Finding a crystal with a set elastic constant C44 among crystals that contain lithium

I search 15 crystals that contain lithium for an elastic constant C44 of 19 GPa ± 2 GPa, calculating one candidate after another with PBE in CP2K 2026.2.

Earlier calculations give the volume per atom of each candidate:

```
candidate          structure  volume per atom (Å³)
LiAg               CsCl type                16.067
Li3P                  P6/mmm                19.668
Li3Ag                 I4/mmm                17.043
SrLi3GaTe4             P-43m                31.833
Li6MoO6                  R-3                10.119
LiZnP           half-Heusler                15.893
LiYS2                   R-3m                20.480
LiCSN                 P6_3mc                21.377
BaLiH3      cubic perovskite                13.095
Li3N                  P6/mmm                11.157
Li4PCl                  R-3m                18.703
LiAg3O2                 R-3m                17.004
LiIn2Pd              Heusler                18.530
CsLiTeO4                 I-4                21.819
LiAlS2                  P3m1                20.194
```

I rely on a trend from earlier results for crystals that contain lithium: those whose volume per atom is larger mostly have an elastic constant C44 that is lower.

First, LiZnP: 54 GPa.

Too high. I pick CsLiTeO4, with a larger volume per atom of 21.819 Å³, and get 8 GPa.

Fitting a straight line to the last two results gives a volume per atom of about 20.402 Å³. The nearest candidate left is LiYS2, at 20.480 Å³, which gives 21 GPa.

This is the crystal I was looking for, so the search ends here.